Selecting from crystals of space group I-4m2 by maximum zone-centre phonon frequency without LO shift

This brief records a search among 12 crystals of space group I-4m2 for a maximum zone-centre phonon frequency without LO shift of 170.75 cm⁻¹ (tolerance 30.00 cm⁻¹). Each candidate is calculated in turn with SevenNet at the SevenNet-0 level. The bulk modulus of each candidate is known from earlier calculations and is listed below.

```
candidate   bulk modulus (GPa)
HfTiCN                   267.1
CaMnFeP2                  82.8
In2BAs2P                  58.5
Ge5SnPb4                  42.1
AlIn2As2P                 57.7
HfSi2SnO8                202.4
Ti2SiGeO8                227.5
ZrGeO4                   163.2
LaTaSiGeO8               162.2
Al3SbAs2                  60.2
LuMnCoSi2                145.6
GaIn4As2P3                55.0
```

For crystals of space group I-4m2, previous results indicate that the maximum zone-centre phonon frequency without LO shift is mostly higher where the bulk modulus is higher. The choice of candidates is guided accordingly. For the first candidate, HfTiCN, the maximum zone-centre phonon frequency without LO shift comes out as 651.44 cm⁻¹. The result is too high, so a crystal with a lower bulk modulus is taken next: LuMnCoSi2, with a bulk modulus of 145.6 GPa. It gives 373.75 cm⁻¹. From the last two results, a straight line indicates a bulk modulus of roughly 56.8 GPa. AlIn2As2P, whose bulk modulus of 57.7 GPa is nearest among those left, gives 332.21 cm⁻¹. The last value being too high, Ge5SnPb4 follows, with a lower bulk modulus of 42.1 GPa. It returns 180.55 cm⁻¹. Since the value is sufficiently close to the target of 170.75 cm⁻¹, this is the crystal that was being looked for. The search required four runs.